Matching the change in volume per atom to a target across point defects in crystals that contain carbon

The goal is a change in volume per atom of 5.3 %, to within 0.1 %, among 8 point defects in crystals that contain carbon. Candidates are calculated one after another with PBE in VASP.

The candidates and their distances to the site's neighbours, as obtained in earlier calculations:

| candidate | crystal structure | defect | mean distance to neighbours (Å) |
|---|---|---|---|
| HfNbC2 | R-3m | B-doped, cell of 28 atoms | 2.31 |
| TiNb2CN2 | I4mm | 10% O | 2.34 |
| Y2CBrN3 | Cmmm | S-doped, cell of 28 atoms | 2.57 |
| TiTaNbC3 | P3m1 | Hf-doped, cell of 24 atoms | 2.26 |
| Ta4WC5 | R-3m | B-doped, cell of 40 atoms | 2.25 |
| VSiC2 | P3m1 | Al-doped, cell of 36 atoms | 2.02 |
| ZrHfAl4C5 | R3m | Si-doped, cell of 33 atoms | 1.91 |
| Ta2Si3C5 | R3m | P-doped, cell of 30 atoms | 2.31 |

Earlier results for point defects in crystals that contain carbon show that those with a larger distance to the site's neighbours mostly have a larger change in volume per atom. This guides the choice of candidates.

TiNb2CN2 with 10% O comes first and gives 0.5 %. Below the target. Next is S-doped Y2CBrN3, whose distance to the site's neighbours is larger at 2.57 Å, with a result of 5.3 %. That is the crystal sought. Search complete after two runs.